This search goes through 12 films with (110) faces that contain oxygen until one reaches a band gap of 3.97 eV within 0.20 eV. Calculations use PBE in GPAW 26.7.0, one candidate at a time.

For each candidate, the mean nearest-neighbour distance is already known from previous calculations:

| candidate | crystal structure | film | mean nearest-neighbour distance (Å) |
|---|---|---|---|
| ZnO(110) | rock salt | 9.2 Å | 2.0628 |
| Mg2As2O7(110) | C2/m | 15.5 Å | 1.7756 |
| Zr3SO2(110) | – | 8 Å, O at the surface | 2.1544 |
| HfSiO4(110) | I4_1/amd | 9.4 Å | 1.7357 |
| Pb2ClOF(110) | Cmme | 5.3 Å | 2.3240 |
| Ge2N2O(110) | Imm2 | 5.9 Å | 1.7902 |
| BaSrO2(110) | P4/mmm | 5.4 Å | 2.4772 |
| CdO(110) | rock salt | 5.1 Å | 2.3217 |
| Ge6P2N4O3(110) | – | 9 Å, P at the surface | 1.8606 |
| Al2O3(110) | C2/m | 5.7 Å | 1.7844 |
| SiGeO4(110) | C222_1 | 10.1 Å | 1.6782 |
| CdPdO2(110) | Pmna | 7.0 Å | 2.0446 |

In earlier results for films with (110) faces that contain oxygen, the band gap is mostly smaller where the mean nearest-neighbour distance is larger. The search relies on this within these crystals.

We start with Ge6P2N4O3(110). Its band gap comes out as 0.54 eV.

Below the target, so the search turns to a smaller mean nearest-neighbour distance. SiGeO4(110), at 1.6782 Å, yields 3.84 eV.

This crystal matches the target of 3.97 eV, and the search ends after two runs.